## Finding a target density of states near the Fermi level among films that contain tungsten

Among 11 films that contain tungsten, which one comes to a density of states near the Fermi level of 0.789 states/eV per atom, within 0.020 states/eV per atom? To find out, PBE calculations are run in CP2K, one crystal at a time. Here are the mean nearest-neighbour distances of all candidates, taken from earlier calculations.

| candidate | crystal structure | film | mean nearest-neighbour distance (Å) |
|---|---|---|---|
| WMo2(010) | Fmmm | 11.2 Å | 2.682 |
| WSiGe(001) | – | 8 Å, Ge at the surface | 2.640 |
| WMoN(110) | I4_1md | 7.5 Å | 2.020 |
| WSi2(100) | I4/mmm | 6.5 Å | 2.554 |
| TiRu2W(110) | P4/mmm | 8.4 Å | 2.610 |
| Pt2W5Si5Ge3(110) | – | 12 Å, Pt at the surface | 2.607 |
| WP2(010) | Cmc2_1 | 16.6 Å | 2.288 |
| TiW2Si2Ge(001) | – | 12 Å, Ti at the surface | 2.624 |
| NbW2(001) | I4/mmm | 4.8 Å | 2.675 |
| TiWN2(10-10) | P-3m1 | 4.9 Å | 2.047 |
| TiW2(001) | Fmmm | 20.0 Å | 2.708 |

The choice is guided by a trend seen earlier for films that contain tungsten. Those with a larger mean nearest-neighbour distance mostly show a higher density of states near the Fermi level.

First calculated: WSi2(100), giving 0.702 states/eV per atom. The value falls short, so the next choice is Pt2W5Si5Ge3(110), with a larger mean nearest-neighbour distance of 2.607 Å. It comes out at 0.542 states/eV per atom. Against expectation, the result for Pt2W5Si5Ge3(110) is further off. So more than the mean nearest-neighbour distance matters, and we keep searching. Since the value lies below the target, we take WMo2(010), whose mean nearest-neighbour distance is larger at 2.682 Å. Its result is 0.776 states/eV per atom. So this crystal meets the target 0.789 states/eV per atom, and no further candidates need to be checked.